Of 14 crystals of space group Pmmm, one with a maximum zone-centre phonon frequency without LO shift of 457.0 cm⁻¹, within 20.0 cm⁻¹, is sought. Each candidate is calculated in turn with SevenNet-l3i5 in SevenNet.

The mean nearest-neighbour distance of each candidate is known from earlier calculations:

```
candidate	mean nearest-neighbour distance (Å)
MgAlCuAs2	2.60
KNaTaNbO6	2.17
Cd2Ge2TeS3	2.75
NiPdPt2	2.70
TiNbV2O8	1.98
Ti2Pb2N3F3	2.17
FeCoNiPt	2.55
Al8Co3Ir5	2.52
TiNbGa2	2.76
FeNiPt2	2.65
Cd3CS	2.41
MnFeNiPt	2.60
Zn4Cu2AuPt	2.66
Zn4Cu2AuRh	2.62
```

The choice is guided by earlier results for crystals of space group Pmmm, in which those with a larger mean nearest-neighbour distance mostly have a lower maximum zone-centre phonon frequency without LO shift.

The first candidate is Cd3CS. Its maximum zone-centre phonon frequency without LO shift: 653.2 cm⁻¹.

Above the target, so the choice moves to a larger mean nearest-neighbour distance. MgAlCuAs2 (2.60 Å) gives 262.1 cm⁻¹.

A straight line through the last two results puts the target at a mean nearest-neighbour distance of about 2.51 Å. Nearest among those left: Al8Co3Ir5 (2.52 Å), which gives 444.0 cm⁻¹.

This meets the target of 457.0 cm⁻¹, so the search ends with this crystal.